Which of the bismuth-doped crystals has the substitution energy we need

My goal was to find, among 11 bismuth-doped crystals, one whose substitution energy comes to 0.859 eV within 0.200 eV. I ran PBE+D3(BJ) calculations in the unnamed code for one candidate at a time.

Here is the change in volume per atom for each candidate, taken from earlier calculations:

| candidate | crystal structure | defect | change in volume (%) |
|---|---|---|---|
| WMoSeS3 | P3m1 | Bi-doped, cell of 24 atoms | 5.301 |
| Zr2TeSe2S | P3m1 | Bi-doped, cell of 48 atoms | -0.212 |
| In4Se3S | P3m1 | Bi-doped, cell of 32 atoms | 1.261 |
| TaNbW2S8 | Cm | Bi-doped, cell of 24 atoms | 5.478 |
| WMo3Se6S2 | Cm | Bi-doped, cell of 24 atoms | 5.167 |
| Zr3Te5S | P3m1 | Bi-doped, cell of 36 atoms | -0.516 |
| GaInTeSe | Cm | Bi-doped, cell of 32 atoms | -0.404 |
| Pt2TeSeS2 | Pm | Bi-doped, cell of 48 atoms | 0.546 |
| NbWMo2S8 | Cm | Bi-doped, cell of 24 atoms | 3.707 |
| In4TeSeS2 | P3m1 | Bi-doped, cell of 32 atoms | 1.085 |
| InSbTe2S | R3m | Bi-doped, cell of 35 atoms | 0.203 |

For bismuth-doped crystals, previous results suggest that a larger change in volume per atom tends to mean a higher substitution energy, and I picked candidates accordingly.

I began with Bi-doped TaNbW2S8 and found a substitution energy of 4.513 eV. Too high. Next I took Bi-doped In4TeSeS2, whose change in volume per atom is smaller (1.085 %), and got 1.952 eV. That was too high. I tried Bi-doped Zr2TeSe2S next, with a change in volume per atom of -0.212 %, which is smaller, and found 0.939 eV. That makes this the crystal I was after, matching 0.859 eV closely enough.